Calculations with PBEsol in the unnamed plane-wave code were made one candidate at a time to find which of 10 crystals that contain antimony had an effective electron mass of 0.46 mₑ, with a tolerance of 0.01 mₑ.

Previous calculations supplied the minimum direct gap of all candidates, which are set out in the following table.

| candidate | structure | minimum direct gap (eV) |
|---|---|---|
| Sb2Se5 | P2_1/c | 0.8 |
| Al6Sb3AsP2 | Pmm2 | 0.8 |
| Al5Sb3P2 | R3m | 0.3 |
| B6Sb5P | P31m | 1.0 |
| Hf2Sb2O7 | Fd-3m | 2.2 |
| Cs2LiSbI6 | Fm-3m | 2.1 |
| AlSb | zinc blende | 1.5 |
| Al7SbAs6 | R3m | 0.8 |
| ZrTiCo2Sb2 | P-4m2 | 1.2 |
| LaSbO4 | Pbcn | 3.1 |

For crystals that contain antimony, earlier work had found that the effective electron mass tended to be larger when the minimum direct gap was larger. This served as a guide in choosing candidates.

The first candidate was LaSbO4, whose effective electron mass came out at 0.55 mₑ.

Too high a value led to Hf2Sb2O7, whose minimum direct gap of 2.2 eV was smaller. The calculation gave 0.47 mₑ.

It was thus the crystal that had been looked for, with a result matching the target of 0.46 mₑ.